## Selecting the biaxial strain in the (001) plane for a given phonon-limited electron mobility at 300 K normal to the strained plane in GeO2 (rutile)

Calculations with PBEsol in Quantum ESPRESSO are used to find the biaxial strain in the (001) plane at which the phonon-limited electron mobility at 300 K normal to the strained plane of GeO2 (rutile) matches 488.18 cm²/(V s), with a tolerance of 3.00 cm²/(V s). Mobilities combine HSE06 bands (VASP) with GGA electron–phonon couplings (Quantum ESPRESSO). Runs were possible at -0.5, 0, +0.5 and +1 % only, and the discussion below is confined to these settings.

Beginning at +1 %, the first run returns 450.49 cm²/(V s). An extreme setting was chosen for the first run, and the result falls short of the target. Consequently the search is confined to one side of the range. The next run, at +0.5 %, returns 472.60 cm²/(V s).

A linear estimate based on the last two runs places the target near +0.15 %. The closest setting that can be used is 0 %, and there the result is 488.49 cm²/(V s). With this result, the target of 488.18 cm²/(V s) is met within the tolerance, and the search concludes after three runs.